This search varies the pressure for HfNiSi (half-Heusler). The target is a band gap of 0.734 eV, give or take 0.005 eV. The calculations use PBE in VASP. Calculations can be done for 0, 4, 8 and 16 GPa and for no other setting.

First run: at 0 GPa, the value is 0.676 eV. The first run at an extreme setting gave a value that was too low. This leaves settings on one side only. We therefore try 8 GPa. The result is 0.731 eV. The tolerance is met, so the search ends. It took two runs in total.